At which strain along a shortest lattice vector under uniaxial stress would the band gap of HfPt2Se5S (single layer) come to 0.82 eV, within 0.01 eV? This was determined by PBE calculations in CP2K. The set of settings at which runs could be made was restricted to -2, -1, 0, +1 and +2 %.

Starting at 0 %, the calculated value was 0.80 eV.

The result was too low. With only one point, the direction was unknown, so +2 % was tried next, and it gave 0.87 eV.

From the last two runs, a linear estimate placed the target near +0.6 %. The nearest available setting, +1 %, gave 0.85 eV.

Between the neighbouring settings 0 % and +1 % the result crossed the target of 0.82 eV, but neither setting gave a value within the tolerance, so no setting was found. The closest was 0 % at 0.80 eV. On a straight line between the two results, the target was reached at about +0.4 %.